The question here is which biaxial strain in its plane gives HfPtSe2S2 (single layer) a film height of 3.140 Å, within 0.007 Å. It is answered by a series of PBEsol calculations in GPAW. Calculations are available only at the settings 0, +0.8, +1.6 and +3.2 %.

The search begins at +1.6 %, where the result is 3.218 Å.

The value is above the target, and one result alone does not indicate the direction to go. A second run at 0 % gives 3.285 Å.

A straight line through the last two runs reaches the target at about +3.46 %. The nearest available setting is +3.2 %, which gives 3.143 Å.

This meets the target of 3.140 Å within the tolerance, and the search concludes after three runs.